For Na4IrRuO6 (C2), the pressure is varied until the volume per atom comes within 0.040 Å³ of 11.318 Å³, with each setting calculated in MACE at the MACE-MPA-0 level. Runs are restricted to the settings 0, 2, 4 and 6 GPa.

The initial setting is 0 GPa, for which the calculation gives 11.809 Å³. The value obtained so far is too high. Since pressure lowers the volume per atom, the next run is made with 2 GPa, which gives 11.548 Å³. From a linear estimate based on the last two results, the target is expected near 3.8 GPa. The closest setting that can be used is 4 GPa, where 11.313 Å³ is obtained. The target is thereby met within the tolerance, so no further runs are made.